Which biaxial strain in the (001) plane brings MnFeCo2 (Imm2) to the wanted in-plane stress?

Our target is an in-plane stress of -6.507 GPa for MnFeCo2 (Imm2), within 1.000 GPa. We vary the biaxial strain in the (001) plane and calculate each setting with PET-OMat-S in UPET 0.3.1. At present the workflow accepts just the settings -2.4, -1.2, +1.2 and +2.4 %.

We start at +1.2 % and get 3.717 GPa. The result so far is too high. Since more stretching needs more tensile stress, the search moves to -2.4 %, which gives -9.162 GPa. A straight line through the last two runs reaches the target at about -1.7 %. The nearest available setting is -1.2 %, and it gives -4.237 GPa. The results for the neighbouring settings -2.4 % and -1.2 % straddle -6.507 GPa, and neither is close enough. The search settles on -1.2 %, the closer of the two, with -4.237 GPa. A linear fit between them reaches the target at about -1.8 %.